We look for the thickness of a film with (111) faces that brings the minimum direct gap of Ba2Si (antifluorite) to 0.61 eV (tolerance 0.03 eV), calculating with r2SCAN in GPAW 26.7.0. Calculations can be done at 4.6, 9.3, 13.9 and 18.5 Å and at no other setting.

Run one is at 4.6 Å and yields 0.94 eV. Too high on the first run, at the edge of the range. Only one direction is left to search. With 9.3 Å, the result is 0.62 eV. This meets the target, and we stop.